### Identifying, among crystals of space group P1, a crystal with a given minimum direct gap

To find which of 11 crystals of space group P1 reaches a minimum direct gap of 3.0 eV to within 0.1 eV, candidates were calculated in turn using r2SCAN as implemented in VASP.

For each candidate, the mean nearest-neighbour distance had already been calculated. These values are as follows.

| candidate | mean nearest-neighbour distance (Å) |
|---|---|
| CdHg5Se6 | 2.5266 |
| ZrGe2S2O4 | 1.8685 |
| Zn2Si2SbAsP2 | 2.3387 |
| Mg2AsP7 | 2.2770 |
| Mg3ZnSi2Ge2O12 | 1.7470 |
| ZnAg2HgAs2S6 | 2.3384 |
| Zn2Sn2SbAsP2 | 2.4604 |
| MgAg2HgAs2S6 | 2.3484 |
| Zn2Ge2SbAsP2 | 2.3951 |
| AlGaIn2S6 | 2.2757 |
| Si5Ge7P16 | 2.2632 |

Among crystals of space group P1, a larger mean nearest-neighbour distance has in earlier results mostly gone with a smaller minimum direct gap, which served as a guide in choosing the next candidate.

The search begins with ZnAg2HgAs2S6, which gives 1.9 eV.

As the value is below the target, Si5Ge7P16 is chosen next for its smaller mean nearest-neighbour distance of 2.2632 Å, and it gives 0.5 eV.

The value for Si5Ge7P16 departs from the expected trend, and the mean nearest-neighbour distance is therefore not all that counts. As the value is below the target, Mg3ZnSi2Ge2O12 is chosen next for its smaller mean nearest-neighbour distance of 1.7470 Å, and it gives 3.9 eV.

A linear estimate from the two latest results places the target near a mean nearest-neighbour distance of 1.8836 Å. The nearest remaining crystal is ZrGe2S2O4 (1.8685 Å), which yields 3.0 eV.

This crystal is therefore the one that was sought, and the search ended there.